Among 9 films with (11-20) faces, the aim is to find one with an ionisation energy of 5.56 eV, within 0.05 eV, calculating one candidate at a time with PBE in GPAW. From earlier calculations, the band gap is available for every candidate. These values appear in the table that follows.

```
candidate        crystal structure   film  band gap (eV)
BeGeAs2(11-20)                 R3m  9.7 Å            0.2
CaCd2As2(11-20)              P-3m1  8.9 Å            0.4
CdHgTeSe(11-20)               P3m1  6.8 Å            1.4
AlCuNCl(11-20)                P3m1  9.7 Å            1.4
ZnBeSe2(11-20)                P3m1  3.9 Å            3.3
CdSiN2(11-20)                  R3m  4.8 Å            0.5
Na3I2Cl(11-20)               P-3m1  6.6 Å            3.1
Zn2TeS(11-20)                  R3m  6.2 Å            1.9
Cs2PdC2(11-20)               P-3m1  5.8 Å            0.8
```

Earlier results for films with (11-20) faces show that those with a larger band gap mostly have a higher ionisation energy. This guides the choice among the candidates.

1. The first candidate is CdHgTeSe(11-20), with an ionisation energy of 5.46 eV.
2. To bring the value up, the next candidate is Zn2TeS(11-20), whose band gap is larger at 1.9 eV. The result is 5.55 eV.

Here the tolerance is met, and this crystal is the one that was looked for.